This section locates the pressure at which the calculated change in volume per atom of Cd (hcp) equals -2.912 %, within 0.200 %. All runs use PBEsol in the unnamed code. Runs can be carried out only at 1, 2, 3 and 4 GPa, with no intermediate settings.

A first calculation at 4 GPa returns -5.458 %. The first run used a setting at one end of the available range and gave a value below the target, so only settings on one side remain. The next run, at 3 GPa, gives -4.265 %. Drawing a straight line through the last two results points to about 1.9 GPa. The run at 2 GPa, closest to this, gives -2.971 %. After three runs, 2 GPa satisfies the target with a value of -2.971 %.